This search looks for a crystal with an ionisation energy of 4.96 eV, within 0.20 eV, among 11 films with (001) faces. Each candidate is calculated separately with r2SCAN as implemented in VASP.

For each candidate, the band gap from earlier calculations is given in the following table.

| candidate | crystal structure | film | band gap (eV) |
|---|---|---|---|
| CsBaI3(001) | Pnma | 10.1 Å | 4.2 |
| CaBr2(001) | rutile | 8.8 Å | 5.0 |
| BaO(001) | rock salt | 5.5 Å | 2.2 |
| PbF2(001) | Pnma | 7.6 Å | 5.0 |
| Ba2PdO3(001) | Immm | 13.2 Å | 0.4 |
| KHgSe(001) | C2/m | 7.2 Å | 1.2 |
| ScNbO4(001) | P2/c | 5.1 Å | 3.2 |
| ScTaO4(001) | P2_1 | 10.3 Å | 3.7 |
| MgSe(001) | rock salt | 16.3 Å | 2.5 |
| SnS2(001) | Fd-3m | 7.9 Å | 1.4 |
| Al2Si2O7(001) | C2/c | 8.8 Å | 5.5 |

Earlier results show that for films with (001) faces the ionisation energy is mostly higher when the band gap is larger. The choice of candidates follows this trend. The first calculation, for SnS2(001), gives 6.21 eV. The result is too high. The next candidate therefore has a smaller band gap: Ba2PdO3(001), at 0.4 eV, which gives 2.39 eV. A straight line through the last two results places the target at a band gap of about 1.1 eV. Of the remaining candidates, KHgSe(001) comes closest, at 1.2 eV, and gives 3.48 eV. The search concludes with no crystal identified. By the guiding rule and the values obtained in three runs, the band gap of the wanted crystal should lie between 1.2 eV and 1.4 eV. Among the candidates not yet tried, none has a band gap in that range. Of the results, SnS2(001) came closest, at 6.21 eV.